For AlP (zinc blende) I wanted the strain along [001] under uniaxial stress at which the phonon-limited electron mobility at 300 K along the stress reaches 674.98 cm²/(V s), within 10.00 cm²/(V s). I searched for it with PBEsol calculations in Quantum ESPRESSO 7.5. For the mobility, the bands were fitted to HSE06 in VASP, and the electron–phonon couplings come from a GGA in Quantum ESPRESSO. The available settings are 0, +0.8, +1.6 and +2.4 %. No runs are possible between or beyond these values.

I began with a run at +1.6 % and got 715.58 cm²/(V s). The result lies above the target, but one run says nothing about the direction, so I added a run at +2.4 %. That gave 719.10 cm²/(V s). This took the value further from the target. I went the other way, to 0 %, and got 521.65 cm²/(V s). The target is enclosed by the results at 0 % and +1.6 %, so the next run was at +0.8 %. That gave 676.16 cm²/(V s). Since this lies within the tolerance, no further runs were needed. The search took four runs in total.